## A search of strontium vacancies for a specified defect formation energy

The task was to identify which of 13 strontium vacancies has a defect formation energy of 7.69 eV within 0.30 eV. The defect formation energy was computed successively for individual candidates with PBEsol in Quantum ESPRESSO 7.5. The outward shift of the neighbours of each candidate, known from earlier calculations, is listed in the following table.

```
candidate     crystal structure                                                      defect  mean outward shift of neighbours (Å)
SrSi2                      R-3m                                Sr vacancy, cell of 35 atoms                                 0.008
Sr2TiNbO6                 Fm-3m                                Sr vacancy, cell of 29 atoms                                 0.057
Ba3Sr5Ti8O24             P4/mmm                  Sr vacancy (site 4 of 4), cell of 39 atoms                                 0.079
BaSr4                      R-3m                Sr vacancy (next to 12 Sr), cell of 34 atoms                                -0.018
Ba3Sr                     Fm-3m                                Sr vacancy, cell of 31 atoms                                -0.147
SrSiO3         cubic perovskite                                Sr vacancy, cell of 39 atoms                                 0.020
SrO                   rock salt                                Sr vacancy, cell of 31 atoms                                 0.195
Sr2PbO4                    Pbam                                Sr vacancy, cell of 27 atoms                                 0.189
Sr4CdHgGe2                 R-3m  Sr vacancy (next to 3 Cd, 4 Ge and 1 Hg), cell of 31 atoms                                -0.756
Sr2SnS4                    Ama2                  Sr vacancy (7-fold site), cell of 27 atoms                                 0.021
Sr2HfSnO6                  I4/m                                Sr vacancy, cell of 29 atoms                                 0.138
Sr2TaAlO6                 Fm-3m                                Sr vacancy, cell of 39 atoms                                 0.071
SrTiO3         cubic perovskite                                Sr vacancy, cell of 34 atoms                                 0.079
```

The choice of candidates was guided by earlier results for strontium vacancies, in which a larger outward shift of the neighbours mostly goes with a higher defect formation energy.

The calculation for the Sr vacancy in Sr4CdHgGe2, taken first, gives 1.04 eV. The value lies below the target. The next candidate, the Sr vacancy in Ba3Sr, has a larger outward shift of the neighbours of -0.147 Å and gives 1.10 eV. As the result falls short of the target, we turned to a crystal with a larger outward shift of the neighbours, namely the Sr vacancy in SrO (0.195 Å), which yields 7.72 eV. This agrees with the target of 7.69 eV within the tolerance, so this crystal is the one sought, identified after three runs.